The aim is to find, among 13 crystals that contain tin, one with a minimum direct gap of 4.22 eV, within a tolerance of 0.20 eV. The calculations use HSEsol in VASP and are done one candidate at a time. Before these calculations, all structures had been relaxed with PBE.

The following table lists the known mean atomic mass of each candidate.

```json
[
  {"candidate": "ZrGeSn2O8", "structure": "Pmm2", "mean atomic mass (u)": 44.1},
  {"candidate": "Rb2SnI3Br3", "structure": "Fmm2", "mean atomic mass (u)": 101.1},
  {"candidate": "Na2SnI3Br3", "structure": "Fmm2", "mean atomic mass (u)": 87.2},
  {"candidate": "Si4Ge3Sn", "structure": "Pm", "mean atomic mass (u)": 56.1},
  {"candidate": "Sr3Ti2SnO9", "structure": "P-3m1", "mean atomic mass (u)": 41.4},
  {"candidate": "Ca2ZrSnO6", "structure": "P4/mmm", "mean atomic mass (u)": 38.6},
  {"candidate": "BaTiSnPbO6", "structure": "F-43m", "mean atomic mass (u)": 60.7},
  {"candidate": "Si2Ge3Sn", "structure": "I-4m2", "mean atomic mass (u)": 65.5},
  {"candidate": "Si3Sn", "structure": "P-4m2", "mean atomic mass (u)": 50.7},
  {"candidate": "Na2SnPbI6", "structure": "P4/m", "mean atomic mass (u)": 113.3},
  {"candidate": "SnPbSe2", "structure": "R-3m", "mean atomic mass (u)": 121.0},
  {"candidate": "Ge5SnN8", "structure": "Pm", "mean atomic mass (u)": 42.4},
  {"candidate": "Si2Ge3Sn7", "structure": "P3m1", "mean atomic mass (u)": 92.1}
]
```

We rely on a trend seen in earlier results for crystals that contain tin. Those with a higher mean atomic mass mostly have a smaller minimum direct gap.

First we calculate Ca2ZrSnO6, which gives 4.57 eV.

Since the result exceeds the target, the next choice is ZrGeSn2O8, whose mean atomic mass of 44.1 u is higher. It yields 2.05 eV.

A linear estimate from the last two results points to a mean atomic mass of about 39.4 u. The closest candidate left is Sr3Ti2SnO9, at 41.4 u. It gives 4.10 eV.

This is the crystal we were looking for, and the search ends here.